Finding a crystal with a set minimum direct gap among sheets that contain molybdenum

The question was which of 10 sheets that contain molybdenum has a minimum direct gap of 2.422 eV, within 0.050 eV. We calculated the minimum direct gap for one candidate at a time with vdW-DF-C09 in SIESTA. The table below lists the mean nearest-neighbour distance of each candidate, taken from earlier calculations.

```
candidate	form	mean nearest-neighbour distance (Å)
WMoSe4	single layer	2.55
MoO3	single layer	1.78
MoSeS	turned 180°, S over Se	2.46
ZnMoO4	single layer	1.85
MoSnO5	2 layers	1.89
WMoTe2S2	single layer	2.53
WMoO6	single layer	1.79
Mo2Te3Se	single layer	2.65
MoSe2	3 layers	2.55
MoTe2	single layer	2.74
```

For sheets that contain molybdenum, earlier results indicated that the minimum direct gap is mostly smaller where the mean nearest-neighbour distance is larger. The choice was guided by this. For MoSe2, the first candidate, the result was 1.473 eV. This was too low, so a crystal with a smaller mean nearest-neighbour distance came next: MoSnO5, whose mean nearest-neighbour distance is 1.89 Å. It gave 2.416 eV. This crystal met 2.422 eV, which ended the search after two runs.